The aim here is to find the strain along the line at right angles to a shortest lattice vector under uniaxial stress at which the minimum direct gap of In6TeSe4S (single layer) reaches 1.82 eV, to within 0.01 eV. This was done with calculations using r2SCAN in VASP 6.6.1. In practice, runs were possible at the following settings and no others: 0, +0.8, +1.6 and +3.2 %.

The first run, at 0 %, gives 1.94 eV.
The first run used the setting at one end of the available range, and the value it gave was too high. This meant that only the settings on one side of it were left to try, so the next run used +1.6 %, which gave 1.82 eV.
The result is within the tolerance of the target, so the search finished after two runs.